At which biaxial strain in the (001) plane does the mean nearest-neighbour distance of Ni2CuSn (Ama2) come to 2.5485 Å, within 0.0005 Å? Calculations with MACE-MPA-0 in MACE answer the question. A run is possible at -0.5, 0, +0.5 and +1 %, and at no setting in between or beyond.

A first run at 0 % returns 2.5556 Å. That is too high, and one run does not show which way to go, so a second run follows at +1 %. It gives 2.5486 Å. With this result inside the tolerance, the search is complete.